At what strain along [11-20] under uniaxial stress does AgBiSe2 (R-3m) arrive at a minimum optical phonon frequency of 66.6 cm⁻¹, give or take 0.5 cm⁻¹? The search below answers this with PBEsol calculations in VASP 6.6.1. Runs are available at 0, +1.2, +2.4 and +3.6 % and at no other settings.

To begin with, a run at 0 % gives 69.3 cm⁻¹.

The search began at the edge of the range, where the result turned out too high. That narrowed the options to settings on one side only, and the following run, with +1.2 %, gives 66.5 cm⁻¹.

This is within the tolerance of the target value, so no further runs are needed.

Between the runs, the value would hit exactly 66.6 cm⁻¹ at about +1.16 %.